## Screening crystals that contain fluorine for a target mean nearest-neighbour distance

We search 11 crystals that contain fluorine for a mean nearest-neighbour distance of 2.536 Å. The tolerance is 0.020 Å. Candidates are calculated one after the other with PET-MAD-S 1.6 in UPET. The known mean atomic masses of the candidates are as follows.

```
candidate                  mean atomic mass (u)
Li2PtF6 (P4_2/mnm)                        35.88
Li4AgF5 (R-3m)                            23.06
RbNbF3 (cubic perovskite)                 47.07
SrCaF4 (P4/nmm)                           33.95
K2SnF6 (Fm-3m)                            34.54
AlCdS2F (P4/mmm)                          44.50
Cs2GaTlBr3F3 (R3m)                        83.66
KIF4 (I4/mcm)                             40.33
Na2BrF (Pmmn)                             36.22
Ba2Ti2N3F3 (Cm)                           46.94
La2AsClF2 (P4mm)                          71.03
```

For crystals that contain fluorine, mean atomic mass and mean nearest-neighbour distance mostly rise together in earlier results. A higher mean atomic mass therefore suggests a larger mean nearest-neighbour distance.

1. The first candidate is K2SnF6. Its mean nearest-neighbour distance comes out at 2.193 Å.
2. Below the target, the search moves to a higher mean atomic mass and takes RbNbF3 (47.07 u). This gives 2.335 Å.
3. Linear estimate: a mean atomic mass of about 64.81 u. Nearest remaining candidate: La2AsClF2, at 71.03 u. Result: 2.696 Å.

The search ended without a match. The results so far and the search rule place the wanted mean atomic mass between 47.07 u and 71.03 u. No untried candidate falls in that range. The closest result was that of La2AsClF2, at 2.696 Å.